**Finding the biaxial strain in the (001) plane that gives Ge3C (P2/m) the wanted volume per atom**

I want to know at which biaxial strain in the (001) plane the volume per atom of Ge3C (P2/m) comes to 17.55 Å³, within 0.04 Å³. To find out, I run r2SCAN calculations in the unnamed code. The settings at which I am able to carry out runs are -1.2, 0, +1.2 and +2.4 %.

At +2.4 % the calculation gives 18.13 Å³. My result is too high at this point. Since stretching a crystal usually gives it more volume, the next setting should be 0 %. It gives 17.54 Å³. That is close enough to the target of 17.55 Å³, and I stop after two runs. To hit 17.55 Å³ exactly, interpolation between the runs points to about +0.04 %.